Search for the pressure at which WMoS4 (C2/m) reaches a set lattice parameter c

I want to find the pressure at which WMoS4 (C2/m) has a lattice parameter c of 5.3556 Å, within 0.0040 Å. For this, I run PET-OMAD-S+D3(BJ) calculations in UPET. The protocol allows runs at 0, 1.5, 3 and 6 GPa and at no other settings.

I begin with a run at 6 GPa and obtain 5.3219 Å. The last run left the value too low. Given that pressure usually shortens the lattice parameters, the next setting should be 3 GPa. With it I get 5.3555 Å. This is within the tolerance, so I stop here.